Sought here is the biaxial strain in the (0001) plane that gives Si4PbC5 (R3m) a minimum direct gap of 1.380 eV within 0.030 eV. The values come from mBJ in VASP. All crystal structures had been relaxed with PBE before these calculations. Runs are possible only at -1.2, 0, +1.2 and +2.4 %.

A first calculation at -1.2 % returns 0.916 eV. With the first run at a limit of the range and its value too low, the remaining choices all lie on one side. The run at 0 % yields 1.185 eV. From the last two results, a straight line suggests roughly +0.9 %. The nearest choice is +1.2 %, which gives 1.388 eV. The target of 1.380 eV is met within the tolerance, and the search is complete after three runs.